### Locating a chosen formation energy among crystals that contain cobalt

Calculations with PBEsol, carried out in the unnamed code for one candidate after another, are used to find which of 9 crystals that contain cobalt has a formation energy of 0.31 eV/atom within 0.03 eV/atom.

For every candidate the mean nearest-neighbour distance is already known from earlier calculations. The table below collects these values.

```
candidate	structure	mean nearest-neighbour distance (Å)
CoSb6Te2	P-62m	2.886
CoW	CsCl type	2.572
Fe4CoNi5	P4/mmm	2.451
TiCo2	P6_3/mmc	2.436
Co3PdSi8	C2/m	2.299
Fe2CoNi2	I4mm	2.394
Ta4CoRu	P4/mmm	2.576
CoNiPd2	Pmm2	2.504
NbCo6W	P-6m2	2.455
```

Among crystals that contain cobalt, a larger mean nearest-neighbour distance has mostly gone together with a higher formation energy in earlier results, and the search makes use of this. A first calculation, for CoNiPd2, yields a formation energy of 0.05 eV/atom. Below the target as it is, this result calls for a crystal with a larger mean nearest-neighbour distance. The choice falls on Ta4CoRu, with 2.576 Å, which gives 0.28 eV/atom. The crystal sought is therefore this one, found within the tolerance of the target after two runs.